## Search over share of Pd replaced by Pt for a target formation energy in Cs2Pd3Se4 (Fmmm)

Calculations with r2SCAN in VASP are used to find the share of Pd replaced by Pt at which the formation energy of Cs2Pd3Se4 (Fmmm) equals −0.873 eV/atom to within 0.002 eV/atom. Only 0, 33.3, 66.7 and 100 % are available as settings for the runs.

Starting at 33.3 %, the result is −0.866 eV/atom.

Above target. A run at 66.7 % is added to determine the direction and returns −0.856 eV/atom.

The last two runs, joined by a straight line, point to roughly 10 %. Run at 0 %: −0.873 eV/atom.

That meets the target of −0.873 eV/atom within the set tolerance, so no further runs are needed.